Task: among 8 crystals of space group Pm-3n, find one with a Young's modulus of 179.1 GPa, within 2.0 GPa. Method: r2SCAN. Program: VASP 6.6.1. One candidate per run.

For each candidate, earlier calculations provide the volume per atom. These values are listed below.

| candidate | volume per atom (Å³) |
|---|---|
| Nb3Sb | 18.4 |
| Fe3As | 12.4 |
| Ta3Sb | 18.4 |
| Nb3Si | 16.8 |
| PtW3 | 15.8 |
| Nb3Pt | 17.3 |
| Ta3Au | 17.7 |
| MgO | 14.4 |

Earlier results for crystals of space group Pm-3n show a trend. Those with a larger volume per atom mostly have a higher Young's modulus. This guides the choice of candidates.

First candidate: Nb3Sb. Its Young's modulus comes out at 224.9 GPa. Too high. So the next candidate has a smaller volume per atom. This is Nb3Si, at 16.8 Å³. Result: 196.9 GPa. A linear estimate places the target near a volume per atom of 15.8 Å³. The next candidate is PtW3 (15.8 Å³), the closest of those remaining, with a result of 296.9 GPa. The result of PtW3 contradicts the rule of thumb. It lies further from the target. The volume per atom is not the only factor. The search goes on. Since the result is too high, the next candidate has a smaller volume per atom. I chose Fe3As (12.4 Å³), which gives 178.8 GPa. This is the crystal we were looking for. No further candidate is needed.